## Which of the crystals that contain cadmium has the wanted band gap

We want to find, among 14 crystals that contain cadmium, a crystal whose band gap is 1.9 eV, allowing 0.1 eV. The band gap is calculated for one candidate after another with HSE06 in VASP 6.6.1.

Before choosing, we list the formation energy of each candidate, which earlier calculations have already provided.

```
candidate    structure  formation energy (eV/atom)
Cd2TeS           I-42d                       -0.64
Zn4CdSe3S2         R3m                       -0.85
GaCdSbSe           R3m                       -0.49
CdS               P3m1                       -0.75
In4CdP4S           R3m                       -0.40
CdHg2Se3        Cmc2_1                       -0.45
AlCd2AgS4        I-42m                       -0.82
AlCdAgHgTe4        I-4                       -0.47
HfCd4SiO8         P2/m                       -1.93
InCd2AuSe4       I-42m                       -0.57
MgZnCd2Te4          Pm                       -0.69
Cd3SnO           Pm-3m                       -0.12
MgCdTe2         Pmc2_1                       -0.81
MgZn3Cd2S6        P31m                       -0.95
```

Earlier results for crystals that contain cadmium show that those with a higher formation energy mostly have a smaller band gap, and this guides the choice. For Cd3SnO, the first candidate, the band gap is 0.0 eV. We are below the target, so we move to a lower formation energy and take MgZn3Cd2S6 (-0.95 eV/atom). The result is 2.9 eV. A straight line through the last two results puts the target at a formation energy of about -0.66 eV/atom. Of the remaining candidates, Cd2TeS comes nearest (-0.64 eV/atom), and it gives 1.6 eV. From a linear estimate based on the last two results, the target lies at a formation energy of about -0.71 eV/atom. The nearest remaining candidate, MgZnCd2Te4 with -0.69 eV/atom, gives 1.9 eV. This is the crystal we were looking for, and the search ends here.